# Selection from crystals that contain zinc on the basis of band gap

A crystal with a band gap of 1.465 eV, within 0.100 eV, was searched for among 9 crystals that contain zinc. To this end, the band gap was computed with SIESTA, using revPBE, for one candidate at a time. The atomic positions and cell parameters had been optimized with PBE before these calculations were performed.

The mean atomic mass of each candidate, which is already known, is listed in the following table.

| candidate | mean atomic mass (u) |
|---|---|
| Zn2TeSe (P-6m2) | 84.3 |
| SrLaTaZnO6 (F-43m) | 56.9 |
| Mg3ZnS4 (Cmmm) | 33.3 |
| Mg3ZnO4 (Cmmm) | 25.3 |
| ZnSiO3 (C2/m) | 28.3 |
| Mg3ZnSe4 (Cmmm) | 56.8 |
| ZnSiSbP (Pmm2) | 61.5 |
| ZnNi3N (Pm-3m) | 51.1 |
| YNbZnCo (Amm2) | 76.5 |

Candidates were selected with the help of earlier results for crystals that contain zinc, which show that a higher mean atomic mass mostly coincides with a smaller band gap.

For Mg3ZnO4, the first candidate, the band gap was calculated as 3.323 eV.

Since the value exceeded the target, ZnNi3N, with a higher mean atomic mass of 51.1 u, was calculated next, yielding 0.000 eV.

Fitting a straight line to the last two results pointed to a mean atomic mass of about 39.7 u. Next was Mg3ZnS4, with 33.3 u, the nearest available. Result: 1.460 eV.

Agreement within the tolerance was thereby obtained, and the search among the crystals was ended after three runs.